For Ta2O5 (I4/mmm), the pressure is sought at which its volume per atom comes to 18.67 Å³, within 0.05 Å³, by means of MACE-MPA-0 calculations performed with MACE 0.3.16. Calculations are available only at 0, 2.5, 5 and 7.5 GPa, so the answer can be given only in terms of these settings.

The first setting tried is 5 GPa, which gives 18.33 Å³. It is established that pressure lowers the volume per atom. As the value found up to this point is too low, the search continued at 0 GPa, where the calculation gave 18.96 Å³. The last two runs, joined by a straight line, suggest that the target lies at about 2.3 GPa. The next run therefore uses 2.5 GPa, the nearest setting available, and gives 18.65 Å³. The target is met at 2.5 GPa, where the value comes to 18.65 Å³, and three runs were needed in all.